## The share of Ge replaced by Si at which Ge (Cmcm) reaches a chosen density

The task is to find the share of Ge replaced by Si at which the density of Ge (Cmcm) reaches 4.7 g/cm³, within 0.2 g/cm³. We answer it with Tersoff calculations in LAMMPS. Here the available settings are 0, 25, 50, 87.5 and 100 %, and results exist for no others.

At 87.5 %, the first run gives a value of 2.7 g/cm³. This is too low, and with a single run it is not clear which way to go, so a second run is made at 25 %. It gives 4.7 g/cm³. This meets the target of 4.7 g/cm³ within the tolerance, which ends the search.